Calculations with r2SCAN in the unnamed plane-wave code are used to find which of 12 crystals that contain magnesium has an electronic permittivity of 6.668. Candidates are taken one by one, and a deviation of up to 0.200 is accepted. The band gap of each candidate is known from earlier calculations:

```json
[
  {"candidate": "NaMgAs", "structure": "P4/nmm", "band gap (eV)": 1.698},
  {"candidate": "MgO2", "structure": "Pa-3", "band gap (eV)": 4.691},
  {"candidate": "MgCdS2", "structure": "Cm", "band gap (eV)": 2.603},
  {"candidate": "MgF2", "structure": "fluorite", "band gap (eV)": 7.340},
  {"candidate": "Mg2GeSnP4", "structure": "I-4", "band gap (eV)": 1.878},
  {"candidate": "La2MgGeO6", "structure": "R-3", "band gap (eV)": 4.885},
  {"candidate": "Mg4Te3Se", "structure": "Pm", "band gap (eV)": 2.706},
  {"candidate": "Mg2GaAuS4", "structure": "I-42m", "band gap (eV)": 1.853},
  {"candidate": "Mg2AlCuTe4", "structure": "I-42m", "band gap (eV)": 1.940},
  {"candidate": "Mg3ZnS4", "structure": "P-43m", "band gap (eV)": 3.578},
  {"candidate": "Mg5CdTe6", "structure": "P31m", "band gap (eV)": 2.726},
  {"candidate": "MgBe2P2", "structure": "P-3m1", "band gap (eV)": 1.067}
]
```

The search relies on a trend seen in earlier results for crystals that contain magnesium. Those with a larger band gap mostly have a lower electronic permittivity. The first calculation, for Mg2GeSnP4, gives 8.272. Since the value is too high, Mg3ZnS4 is chosen next for its larger band gap, 3.578 eV. It gives 4.130. By a linear estimate from the last two results, the target lies near a band gap of 2.536 eV. The closest candidate left is MgCdS2 (2.603 eV). It gives 4.513. The result is below the target. A crystal with a smaller band gap is next, Mg2AlCuTe4 at 1.940 eV, and it gives 6.484. This crystal meets the target, which ends the search after four runs.